Using PBE in CP2K 2026.2, we look for the biaxial strain in the (0001) plane at which AlB2 (P6/mmm) has a maximum zone-centre phonon frequency without LO shift of 1095.27 cm⁻¹, give or take 9.00 cm⁻¹. The available settings are -4.5, -3, -1.5 and 0 %. Calculations at any other setting cannot be requested.

A first run at 0 % yields 976.27 cm⁻¹. The first run used the setting at one end of the available range, and its result was too low. That leaves only the settings on one side, so the workflow moves on to -1.5 %, which gives 1036.57 cm⁻¹. From a straight line through the last two points, the target should lie near -3.0 %. The nearest setting we can use is -3 %, and it gives 1097.41 cm⁻¹. That is close enough to 1095.27 cm⁻¹ to fall within the tolerance, and the search stops after three runs.